## Finding the strain along [100] under uniaxial stress that gives AlGa2As3 (I-4m2) the wanted band gap

Here's the question: at which strain along [100] under uniaxial stress does the band gap of AlGa2As3 (I-4m2) reach 2.08 eV, to within 0.01 eV? We answer it with PBE0 calculations in VASP. One thing to keep in mind is that the structures were relaxed beforehand with a different method, PBEsol. Before guessing, remember that the setting can only be 0, +0.75, +1.5 and +2.25 %, because those are the runs we are able to do.

Our first run is at 0 %, and it returns 2.27 eV. Look at where we started: an end of the range, and the value was already too high. Only one direction is left, so we go to +0.75 %, which gives 2.21 eV.

A straight line through the last two runs hits the target at about +2.37 %. The nearest available setting is +2.25 %, and there we get 2.08 eV. Close enough to 2.08 eV, and the search ends after three runs.